The aim is to find the biaxial strain in the (110) plane at which ZnSnP2 (I-42d) has a band gap of 0.351 eV, within 0.020 eV. Each run is a PBEsol calculation in VASP. The available settings are 0, +1, +2 and +3 %, and no others can be run.

At 0 %, the first value is 0.811 eV.
An end setting was tried first, and the value it gave lies above the target. The remaining candidates are therefore all on one side. +1 % is next and yields 0.662 eV.
By a linear estimate from the last two runs, the target lies at about +3.1 %. The next run uses the nearest setting, +3 %, and gives 0.350 eV.
That lies within the tolerance around the target of 0.351 eV. The search stops here.